This section searches for the biaxial strain in the (001) plane that brings the density of ScTaO4 (Cmc2_1) to 6.086 g/cm³, within 0.010 g/cm³. All runs use PBEsol in Quantum ESPRESSO 7.5. For this question, the available settings are 0, +1, +2 and +3 %, and we cannot compute any values in between.

The first run, at +2 %, gives 6.177 g/cm³. The current value is too high, and stretching a crystal usually lowers its density. The next setting is therefore +3 %. It returns 6.089 g/cm³. The search stops here, with two runs in total, because this value matches 6.086 g/cm³ closely enough.